Using PBE in VASP, we determine at which biaxial strain in the (100) plane the volume per atom of Ba2ZrTiO6 (P4/mmm) comes to 14.532 Å³, within 0.030 Å³. The runs were limited to 0, +1, +2 and +3 %, and any answer has to be chosen from among these settings.

The first run, at +1 %, gives 14.338 Å³. Because stretching a crystal usually gives it more volume, a result that is too low tells us which side to search on. The next run uses +2 % and gives 14.539 Å³. This meets the target within the tolerance, and the search stops after two runs.